## Matching a wanted maximum zone-centre phonon frequency without LO shift within a set of crystals of two elements

Which of 9 crystals of two elements has a maximum zone-centre phonon frequency without LO shift of 447.4 cm⁻¹, within 20.0 cm⁻¹? The maximum zone-centre phonon frequency without LO shift is calculated for one candidate at a time, with MACE-MPA-0+D3(BJ) in MACE. For each candidate, earlier calculations provide the mean nearest-neighbour distance. These values are given in the table.

```json
[
  {"candidate": "TiO2", "structure": "I4_1/amd", "mean nearest-neighbour distance (Å)": 1.95},
  {"candidate": "InP", "structure": "zinc blende", "mean nearest-neighbour distance (Å)": 2.56},
  {"candidate": "ZnSb", "structure": "Pbca", "mean nearest-neighbour distance (Å)": 2.64},
  {"candidate": "AlSb", "structure": "zinc blende", "mean nearest-neighbour distance (Å)": 2.66},
  {"candidate": "HgSe", "structure": "P3_221", "mean nearest-neighbour distance (Å)": 2.57},
  {"candidate": "Pd3Sn", "structure": "Cu3Au type", "mean nearest-neighbour distance (Å)": 2.83},
  {"candidate": "SiSe2", "structure": "Ibam", "mean nearest-neighbour distance (Å)": 2.30},
  {"candidate": "Al4C3", "structure": "R-3m", "mean nearest-neighbour distance (Å)": 1.96},
  {"candidate": "SnO2", "structure": "P4_2/mnm", "mean nearest-neighbour distance (Å)": 2.07}
]
```

We choose candidates using a trend in earlier results for crystals of two elements. In these, the maximum zone-centre phonon frequency without LO shift is mostly lower when the mean nearest-neighbour distance is larger.

The search begins with Pd3Sn. Its maximum zone-centre phonon frequency without LO shift is 210.6 cm⁻¹. The result is below the target. The next choice is InP, with a smaller mean nearest-neighbour distance of 2.56 Å. It gives 293.6 cm⁻¹. The last two results, on a straight line, put the target near 2.06 Å in mean nearest-neighbour distance. The nearest remaining candidate, SnO2 (2.07 Å), gives 726.5 cm⁻¹. By a linear estimate, the target needs a mean nearest-neighbour distance of about 2.39 Å. Among the remaining crystals, SiSe2 is closest at 2.30 Å. Its result is 451.2 cm⁻¹. The value fits the target within the tolerance. The search ends after four runs.